Which of 16 point defects in crystals that contain selenium has a change in volume per atom of -1.6 %, within 0.1 %? The change in volume per atom is calculated with PBE+D3(BJ) in the unnamed plane-wave code, one candidate at a time.

From previous calculations, the distance to the site's neighbours of every candidate is known. The table lists them.

```
candidate    crystal structure                                                                defect  mean distance to neighbours (Å)
ZrHfSe2S2                 P3m1                      25% In, +2.4% biaxial strain in the (0001) plane                             2.71
GaInTeSe                   R3m                                                              6.25% Si                             2.60
Ga2TeSe                    R3m  Cl-doped, −0.5% biaxial strain in the (0001) plane, cell of 28 atoms                             2.62
Al3Ga5Se8                 P3m1                                            Cd-doped, cell of 64 atoms                             2.61
Hf2Sn2Se3S5                 Cm                                             P-doped, cell of 24 atoms                             2.56
NbWSe2S2                  P3m1                                                              12.5% Bi                             3.02
NbSnSeS3                  P3m1                                            Ta-doped, cell of 24 atoms                             2.50
HfTaSe3S                    Cm                                                                25% Sb                             2.86
Cu2TeSe                   Pmm2                                            In-doped, cell of 32 atoms                             2.84
ZrSn2SeS5                 P3m1                                            Bi-doped, cell of 36 atoms                             3.06
Ti3SeS5                   P3m1                                            Br-doped, cell of 36 atoms                             2.63
TaMoSe4                  P-6m2                                             P-doped, cell of 24 atoms                             2.41
Ga2GeSe                    R3m                                            Zn-doped, cell of 64 atoms                             2.43
W2TeSe3                   P3m1                                                                 25% P                             2.42
Ga3InTe2Se2               P3m1                                            Al-doped, cell of 32 atoms                             2.47
W2Mo2Se7S                   Cm                                             P-doped, cell of 24 atoms                             2.40
```

Among point defects in crystals that contain selenium, a larger distance to the site's neighbours has mostly gone with a larger change in volume per atom in earlier results. That is used here to pick candidates.

1. The search opens with In-doped Cu2TeSe, and the result is 4.0 %.
2. The result is above the target. Moving to a smaller distance to the site's neighbours, we try P-doped W2Mo2Se7S (2.40 Å), which gives -1.6 %.

That is a match, which ends the search after two runs.